# Screening bismuth-doped crystals for a target maximum gap near the Fermi level

The goal is a maximum gap near the Fermi level of 3.47 eV, within 0.07 eV. We test 13 bismuth-doped crystals one by one, using r2SCAN in VASP 6.6.1.

Earlier calculations provide the following values of distance to the site's neighbours.

| candidate | crystal structure | defect | mean distance to neighbours (Å) |
|---|---|---|---|
| Ge2TeSe | P3m1 | Bi-doped, cell of 36 atoms | 3.088 |
| HfSiC2 | R3m | Bi-doped, +2.25% biaxial strain in the (0001) plane, cell of 28 atoms | 2.286 |
| Si4Sn | C2/m | Bi-doped, cell of 30 atoms | 2.692 |
| AgCSN | Pnnm | Bi-doped, cell of 32 atoms | 2.229 |
| SnS2 | I-42d | Bi-doped, cell of 30 atoms | 2.603 |
| GeSnO4 | P-42_1m | Bi-doped, cell of 24 atoms | 2.167 |
| Ga3AlAs4 | P3m1 | Bi-doped, cell of 32 atoms | 2.628 |
| MgCd2Hg2Te5 | I-4m2 | Bi-doped, cell of 30 atoms | 2.831 |
| PtS | P4_2/mmc | Bi-doped, cell of 32 atoms | 2.681 |
| SrHfO3 | cubic perovskite | Bi-doped, cell of 40 atoms | 2.139 |
| Rb2SnCl6 | Fm-3m | Bi-doped, cell of 36 atoms | 2.599 |
| K2BaMgP2O8 | P-3m1 | Bi-doped, cell of 42 atoms | 1.969 |
| Pb7Se2S5 | P-1 | Bi-doped, cell of 28 atoms | 2.909 |

For bismuth-doped crystals, distance to the site's neighbours and maximum gap near the Fermi level mostly move in opposite directions in earlier results. A larger distance to the site's neighbours therefore suggests a smaller maximum gap near the Fermi level.

First, Bi-doped SnS2: the maximum gap near the Fermi level is 1.32 eV. Below the target, the search moves to a smaller distance to the site's neighbours and takes Bi-doped K2BaMgP2O8 (1.969 Å). This gives 3.51 eV. The result for Bi-doped K2BaMgP2O8 is 3.51 eV, within the tolerance. The search needed two runs.